# Screening crystals of space group P6_3/mmc for a target volume per atom

Using PBE in the unnamed code, the volume per atom is calculated for candidates from 13 crystals of space group P6_3/mmc in turn until one lies within 1.0 Å³ of 17.0 Å³.

Each candidate's mean atomic mass is known beforehand and is given in the table below.

```json
[
  {"candidate": "H", "mean atomic mass (u)": 1.01},
  {"candidate": "VBe3", "mean atomic mass (u)": 19.49},
  {"candidate": "Cu", "mean atomic mass (u)": 63.55},
  {"candidate": "BeSe2", "mean atomic mass (u)": 55.65},
  {"candidate": "Rh2Ir3", "mean atomic mass (u)": 156.50},
  {"candidate": "Rb", "mean atomic mass (u)": 85.47},
  {"candidate": "ZnMoP", "mean atomic mass (u)": 64.10},
  {"candidate": "PbS", "mean atomic mass (u)": 119.63},
  {"candidate": "CaO", "mean atomic mass (u)": 28.04},
  {"candidate": "PbSe", "mean atomic mass (u)": 143.09},
  {"candidate": "PbTe", "mean atomic mass (u)": 167.40},
  {"candidate": "AgPdCl3", "mean atomic mass (u)": 64.13},
  {"candidate": "NaTa2", "mean atomic mass (u)": 128.30}
]
```

The choice is guided by earlier results for crystals of space group P6_3/mmc: a larger volume per atom is mostly found where the mean atomic mass is higher.

The search starts with NaTa2, which gives 20.4 Å³.

The result is too high, so the next candidate has a lower mean atomic mass: PbS, at 119.63 u. It gives 33.0 Å³.

The value for PbS went the wrong way, which shows that mean atomic mass does not fully determine the result. The search continues. Since the value is above the target, a crystal with a lower mean atomic mass is chosen next. This is Rb (85.47 u), which gives 91.5 Å³.

The result for Rb moved away from the target, against the rule of thumb, so mean atomic mass alone does not decide the outcome. The search continues. Since the value is above the target, a crystal with a lower mean atomic mass is chosen next. This is H (1.01 u), which gives 16.5 Å³.

The value falls inside the tolerance. This is the crystal the search was for.